At which pressure does the volume per atom of AlCo (CsCl type) come to 10.874 Å³, give or take 0.020 Å³? We answer this with PBEsol runs in SIESTA 5.4.2. The available settings are limited to 0, 3, 6 and 9 GPa, and the answer must be sought among these.

At 0 GPa the first run comes out at 11.334 Å³. The value so far is too high. Since pressure lowers the volume per atom, the next run uses 6 GPa, which gives 11.019 Å³. Going by a linear estimate, about 8.8 GPa. The nearest setting is 9 GPa, giving 10.878 Å³. Close enough to 10.874 Å³, so we're done.